### Density of MnFe2Co (R3m) as a function of biaxial strain in the (0001) plane

For MnFe2Co (R3m), the biaxial strain in the (0001) plane is varied until the density is within 0.01 g/cm³ of 8.91 g/cm³. All runs use CHGNet 0.3.0 in the chgnet package. The data set contains runs at -1.5, -1, -0.5 and 0 % and at no other settings.

A first calculation at 0 % gives 8.78 g/cm³. Value so far: too low. Physically, stretching a crystal usually lowers its density. The search therefore moves to -0.5 %, with the result 8.85 g/cm³. The last two runs, joined by a straight line, give an estimate of -0.93 %. At -1 %, the nearest setting available, the result is 8.91 g/cm³. That lies within the tolerance, so no further runs are made.